Our goal is an in-plane stress of -1.66 GPa for SrGaSiH (P3m1), within 0.30 GPa, and the setting we can change is the biaxial strain in the (10-10) plane. We find it by running HSE06 calculations in VASP. The settings available to us are limited to -2.4, -1.2, +1.2 and +2.4 %, so the search has to stay within these values.

We begin at +2.4 %. This first run gives 2.56 GPa.

Let us use what we know from physics. The current value is too high, and more stretching needs more tensile stress. That points us toward -1.2 %, and the calculation gives -1.48 GPa. That result lies within the tolerance, and we can stop here. The search took two runs.